**Minimum direct gap of Zn5Se2S3 (R3m) as a function of pressure**

Zn5Se2S3 (R3m): the pressure that gives a minimum direct gap of 2.233 eV within 0.007 eV is sought. Each run uses r2SCAN+D3(BJ)-ATM in the unnamed plane-wave code. Runs are possible only at 0, 1, 2 and 3 GPa.

Starting at 0 GPa: 2.129 eV. Starting at an end of the range gave a value that was too low. That leaves settings on one side only. The next run uses 2 GPa and gives 2.231 eV. The target is met within tolerance after two runs. No further runs.